The aim is to find, by calculation with r2SCAN+rVV10 in VASP 6.6.1, the strain along [001] under uniaxial stress for which the volume per atom of Mg2Si (antifluorite) equals 20.60 Å³ within 0.04 Å³. Calculations are available at -3, -1.5, 0, +1.5 and +3 % and at no other settings.

We begin at 0 %, where the calculation yields 21.02 Å³. So far the result is too high. It is known that stretching a crystal usually gives it more volume, and this points the search toward -1.5 %. The value there is 20.81 Å³. A linear estimate from the last two results puts the target near -3.0 %. The closest setting that can be used is -3 %, where the result is 20.60 Å³. This lies within the tolerance of the target, and the search ends after three runs.